Question: at which share of Nb replaced by Ta does the lattice parameter a of NbN (NiAs type) reach 2.971 Å, within 0.001 Å? Answered with PET-OMat-S calculations in UPET 0.3.1. Only the settings 0, 12.5, 62.5, 87.5 and 100 % are open for runs.

The first run, at 100 %, gives 2.968 Å. The first run used a setting at one end of the available range, and its value came out too low. Only settings on one side remain, so the next run uses 62.5 %. It gives 2.979 Å. The last two points put the target near 90 % on a straight line. Run at 87.5 %, the nearest available, gives 2.972 Å. This meets the target within the tolerance, and no further runs are needed.